### Which volume per atom gives Co (diamond) the wanted pressure

This entry searches for the volume per atom at which Co (diamond) has a pressure of -16 GPa, within 2 GPa. All runs use LDA in VASP. Runs are available only at 12.119, 12.669, 13.22 and 15.424 Å³.

First run: 12.669 Å³, giving 14 GPa.

The value is too high, and a smaller volume means a higher pressure. So 13.22 Å³ comes next. It gives 4 GPa.

Right direction, but not far enough. So the next run is at 15.424 Å³. Result: -15 GPa.

That is close enough to -16 GPa. Search done after three runs.